Finding the pressure that gives AlNi (CsCl type) a chosen mean nearest-neighbour distance

Runs with r2SCAN in the unnamed code are used to find the pressure that brings the mean nearest-neighbour distance of AlNi (CsCl type) to 2.4730 Å, within 0.0010 Å. The choice is limited to 0, 1.5, 3 and 4.5 GPa, since runs are possible only there.

A first run at 0 GPa yields 2.4792 Å. So far the result is too high, and pressure usually brings the atoms closer together. The search therefore continues with 3 GPa, giving 2.4658 Å.

Through the last two results, a straight line meets the target at about 1.4 GPa, so the next run is at 1.5 GPa. It gives 2.4724 Å. This is within the tolerance, so the search ends after three runs.